At what thickness of a hydrogen-capped film with (001) faces does the electron affinity of Si (diamond) reach 3.97 eV, within 0.02 eV? Calculations with PBE in GPAW answer this. Calculations can be done for 4.1, 9.6, 15 and 20.5 Å and for no other setting.

Start at 15 Å. This gives 3.91 eV.

This is too low. With a single run the direction is unknown, so we test 20.5 Å and get 3.97 eV.

Close enough to the target of 3.97 eV. The search ends after two runs.